Which of the crystals that contain boron has the wanted mean nearest-neighbour distance

Calculations in the unnamed plane-wave code with rVV10 give the mean nearest-neighbour distance of one candidate at a time. The search covers 13 crystals that contain boron. The target is 1.49 Å, within 0.02 Å. The mean atomic mass of each candidate is already known:

| candidate | structure | mean atomic mass (u) |
|---|---|---|
| Al4B2Sb3N3 | P3m1 | 44.74 |
| AlB2N3 | Amm2 | 15.10 |
| AlBPN | P3m1 | 20.69 |
| AlB5Sb6 | P-62m | 67.63 |
| GaBP2 | P-6m2 | 35.62 |
| InBSbN | Cm | 65.35 |
| Al2B4AsN5 | Cm | 20.18 |
| InB5N6 | P-6m2 | 21.08 |
| GaB3P2N2 | Pmm2 | 24.01 |
| B2AsN | Amm2 | 27.64 |
| B3SbN4 | Imm2 | 26.28 |
| ScB3N4 | P-6m2 | 16.68 |
| LiInAu2B4C4 | P-3m1 | 50.58 |

A rule from earlier results applies to crystals that contain boron. Those with a higher mean atomic mass mostly have a larger mean nearest-neighbour distance. So the mean atomic mass guides the choice. First up: LiInAu2B4C4, with a mean nearest-neighbour distance of 1.95 Å. Above target, so the search turns to a lower mean atomic mass. ScB3N4 has 16.68 u and gives 1.66 Å. That is too high. So a crystal with a lower mean atomic mass comes next: AlB2N3, whose mean atomic mass is 15.10 u. It gives 1.50 Å. It meets the tolerance. This crystal is the answer, found after three runs.